At which pressure does the lattice parameter a of InCuTe2 (I-42d) reach 6.000 Å, within 0.009 Å? We answer this with a series of PBEsol calculations in Quantum ESPRESSO 7.5. Because the runs could be performed only at 0, 1.5, 3 and 6 GPa, the search for the wanted value is restricted to these settings.

A first calculation at 0 GPa gives 6.190 Å. The value so far was too high. Because pressure usually shortens the lattice parameters, the next run used 1.5 GPa, which gave 6.131 Å. Drawing a straight line through the last two results places the target near 4.8 GPa. The run at 6 GPa, the nearest possible setting, gives 6.006 Å. The value is therefore acceptable, and the search concludes after three runs in total.